Shear modulus as a selection criterion for crystals that contain aluminium

From a set of 14 crystals that contain aluminium, a crystal with a shear modulus of 163.1 GPa, allowing a deviation of 5.0 GPa, is to be found. Each candidate is calculated individually in the unnamed plane-wave code at the PBEsol level.

The following table lists the formation energy of every candidate, as known from earlier calculations.

```
candidate,formation energy (eV/atom)
Al5GaN6 (P31m),-1.32
YAl2N3 (P2_1/m),-1.32
AlN (NiAs type),-1.20
Al3GaIn2Sb6 (P3m1),-0.08
Al2CoRu (P4/mmm),-0.62
V5Al (Cmmm),-0.10
Zr2AlSb3 (P-4m2),-0.64
Al3SiC2 (P6_3/mmc),0.13
AlCuRh2 (P4/mmm),-0.52
Al2Ga2GeSb2Te (C2),-0.13
Al2CuAg (P3m1),-0.02
Sc5AlN6 (C2/m),-1.89
LiAlO2 (P4_12_12),-2.75
TiTaAlW (F-43m),-0.13
```

For crystals that contain aluminium, it is known from earlier results that a higher formation energy is mostly accompanied by a lower shear modulus. This trend is used to select the next candidate.

The calculation of Al5GaN6 is carried out first and gives 116.8 GPa.

The last result falls short of the target. A candidate with a lower formation energy is therefore calculated: Sc5AlN6 (-1.89 eV/atom), which yields 162.4 GPa.

The target is thereby met within the tolerance, and this crystal is taken as the one looked for.